**Finding the share of Pb replaced by Sn at which GePb2C (R3m) reaches the wanted mean nearest-neighbour distance**

Goal: the share of Pb replaced by Sn at which the mean nearest-neighbour distance of GePb2C (R3m) reaches 2.41 Å, within 0.01 Å. Calculations with PBEsol in VASP 6.6.1 answer this. Only the settings 0, 25, 50, 75 and 100 % are available for runs.

Starting at 100 % gives 2.32 Å. Result of the first run: too low, at the end of the range of settings. The search therefore continues on the one remaining side, with 50 %, which gives 2.34 Å.

The last step moved toward the target without reaching it. At 25 %, further on, the result is 2.38 Å. A linear estimate from the last two runs puts the target near 6 %. We run at 0 %, the closest available setting, and get 2.41 Å. With 2.41 Å at 0 %, the target is met after four runs.

All runs described above, in the order made:

```
share replaced (%)  mean nearest-neighbour distance (Å)
100                                                2.32
50                                                 2.34
25                                                 2.38
0                                                  2.41
```